Among 10 crystals that contain silver, I looked for one with a Young's modulus of 74.77 GPa within 2.00 GPa, calculating the Young's modulus with MACE-MPA-0 in MACE for one candidate at a time.

The volume per atom of every candidate is known from earlier calculations and is given in the following table.

| candidate | structure | volume per atom (Å³) |
|---|---|---|
| NiCuAgSn | P2_1/m | 15.508 |
| AlCu2Ag2 | R3m | 15.214 |
| CuAg | P2_1/m | 15.120 |
| AlAgSnTe4 | I-4 | 34.736 |
| Al5NiAg2 | Pmm2 | 15.574 |
| NaLiAg8Cl10 | P-1 | 21.948 |
| AlNiCu2Ag | Pm | 13.662 |
| Al3NiAg | R3m | 15.354 |
| Al6Ag | C2/m | 16.665 |
| Mn2CoAgSb2 | R3m | 19.418 |

For crystals that contain silver, previous results indicate that the Young's modulus is mostly lower when the volume per atom is larger. This guided my selection.

My first calculation was for AlNiCu2Ag, giving 111.28 GPa. Since the result is above the target, the next candidate was NaLiAg8Cl10, with a larger volume per atom of 21.948 Å³. This gave 16.87 GPa. A straight line through the last two results puts the target at a volume per atom of about 16.866 Å³. Of the remaining candidates, Al6Ag comes closest, at 16.665 Å³, and it gave 56.74 GPa. Drawing a straight line through the two most recent points, I expect the target at a volume per atom of roughly 14.276 Å³. I therefore calculated CuAg, whose volume per atom of 15.120 Å³ is the closest left, and obtained 82.30 GPa. A linear estimate from the last two results places the target near a volume per atom of 15.575 Å³. The nearest remaining candidate is Al5NiAg2, with 15.574 Å³, which gave 75.54 GPa. The crystal thus meets the criterion, and the search was complete after five runs.